Calculations with SevenNet-0 in SevenNet are made one candidate at a time, to find which of 14 crystals of space group C2/m has a mean nearest-neighbour distance of 2.3277 Å, within 0.0300 Å. Each candidate comes with a known mean atomic mass, shown in the following table.

```json
[
  {"candidate": "ZrHfO4", "mean atomic mass (u)": 55.6},
  {"candidate": "Li2IrO3", "mean atomic mass (u)": 42.3},
  {"candidate": "Na2Cu2TeO6", "mean atomic mass (u)": 36.1},
  {"candidate": "ZrNbN2", "mean atomic mass (u)": 53.0},
  {"candidate": "TiTa2Nb2N5", "mean atomic mass (u)": 66.6},
  {"candidate": "HfTi6N7", "mean atomic mass (u)": 40.3},
  {"candidate": "Bi4PClO4", "mean atomic mass (u)": 96.6},
  {"candidate": "Cu5Pt", "mean atomic mass (u)": 85.5},
  {"candidate": "Mg2V2O7", "mean atomic mass (u)": 23.9},
  {"candidate": "Ge4Te2SeS", "mean atomic mass (u)": 82.1},
  {"candidate": "ScGa2In3N6", "mean atomic mass (u)": 51.1},
  {"candidate": "Sc7AlN8", "mean atomic mass (u)": 28.4},
  {"candidate": "Sc6AlInN8", "mean atomic mass (u)": 32.7},
  {"candidate": "In2Ge2O7", "mean atomic mass (u)": 44.3}
]
```

Guided by earlier results for crystals of space group C2/m, the search relies on the finding that those with a higher mean atomic mass mostly show a larger mean nearest-neighbour distance.

First up is Na2Cu2TeO6, with a result of 2.0332 Å. To bring the value up, a crystal with a higher mean atomic mass is chosen: ZrHfO4, at 55.6 u. It gives 2.0770 Å. Below the target, then. Next in line is Ge4Te2SeS, chosen for its higher mean atomic mass of 82.1 u, and it gives 2.8384 Å. By a linear estimate from the last two results, the target lies near a mean atomic mass of 64.3 u. The closest remaining candidate is TiTa2Nb2N5, at 66.6 u, which yields 2.1455 Å. After four runs, the search ends without a match. Judging by the results so far and the rule that steered the search, the crystal being sought should have a mean atomic mass between 66.6 u and 82.1 u, yet none of the untried candidates falls in that range. The nearest result came from TiTa2Nb2N5, at 2.1455 Å.